The biaxial strain in the (11-20) plane that brings CdO (wurtzite) to a chosen strain normal to the plane

Which biaxial strain in the (11-20) plane puts the strain normal to the plane of CdO (wurtzite) at -1.3 %, allowing 0.3 % either way? Runs with PBE in CP2K provide the answer. The calculations could be run only at -2, -1, +1 and +2 %.

The first run, at +2 %, gives -2.6 %. The result is too low. Basic physics says that a crystal that is stretched in a plane usually gets thinner across it. This makes -1 % the sensible next setting. It returns 1.4 %. The last two runs define a straight line. It hits the target at roughly +1.0 %. At +1 %, the nearest setting, the value is -1.3 %. The value at +1 % is -1.3 %, close enough to -1.3 %. The whole search needed three runs.